# Searching crystals of two elements for a target degree of spin polarisation near the Fermi level

Which of 12 crystals of two elements has a degree of spin polarisation near the Fermi level of 51 %, within 2 %? The degree of spin polarisation near the Fermi level is calculated for one candidate at a time. The calculations use PBE+rVV10L in VASP. The crystal structures were relaxed beforehand with PBE. Each candidate comes with a known mean atomic mass. The values are listed here.

| candidate | mean atomic mass (u) |
|---|---|
| CoCu (R-3m) | 61.24 |
| FeCo (CsCl type) | 57.39 |
| ScCo2 (cubic Laves) | 54.27 |
| FePd4 (R-3m) | 96.30 |
| TaMn (Cmmm) | 117.94 |
| FeCo (Cmmm) | 57.39 |
| AlFe (CsCl type) | 41.41 |
| CrSb (NiAs type) | 86.88 |
| FeCu4 (R-3m) | 62.01 |
| MnGa (P4/mmm) | 62.33 |
| FeCo (R-3m) | 57.39 |
| FeAu4 (R-3m) | 168.75 |

Among crystals of two elements, a higher mean atomic mass mostly goes with a lower degree of spin polarisation near the Fermi level. Earlier results show this. We use it to pick the next candidate. AlFe is calculated first. The result is 76 %. The value is too high. The next crystal, FePd4, has a higher mean atomic mass: 96.30 u. It gives 27 %. A linear estimate points to a mean atomic mass of roughly 69.42 u. Of the remaining crystals, MnGa is closest, with 62.33 u. The calculation gives 29 %. Too low. The next candidate needs a lower mean atomic mass. That is ScCo2, at 54.27 u. Its result is 50 %. The value lies within the tolerance. The crystal we wanted has been found.